A search for a set density across crystals that contain antimony

Among 13 crystals that contain antimony, we look for one whose density equals 5.34 g/cm³ within 0.20 g/cm³. VASP 6.6.1 calculates the density at the SCAN level for one candidate at a time. We have the mean atomic mass for all candidates in advance, as listed here.

```
candidate     structure  mean atomic mass (u)
Sb2AsN            P-4m2                  83.1
Zr2PdSb3          P-4m2                 109.0
LuPtSb     half-Heusler                 163.9
Al2InSb3          I-4m2                  89.0
AlInSbAs           Pmm2                  84.6
GaInSb2N4            Pm                  60.5
CsLi2Sb         Heusler                  67.1
Al4SbAs3           Amm2                  56.8
Ca3SbCl3          Pm-3m                  49.8
BiSb3              R-3m                 143.6
LaSb          rock salt                 130.3
InAuSb2           P-4m2                 138.8
K3SbS4            I-43m                  45.9
```

Earlier results show a trend within crystals that contain antimony. A higher mean atomic mass mostly comes with a higher density, which points to the next candidate. Starting with GaInSb2N4, we obtain 6.07 g/cm³. Above target. Next comes Ca3SbCl3, with a lower mean atomic mass (49.8 u), and the result is 2.77 g/cm³. From the last two results, a linear estimate gives a mean atomic mass of about 58.1 u. The closest candidate left is Al4SbAs3 (56.8 u), which gives 3.87 g/cm³. After three runs, the search stops with no hit. The rule that guides it points to a mean atomic mass from 56.8 u to 60.5 u, and the remaining candidates all lie outside that window. GaInSb2N4 comes closest, with 6.07 g/cm³.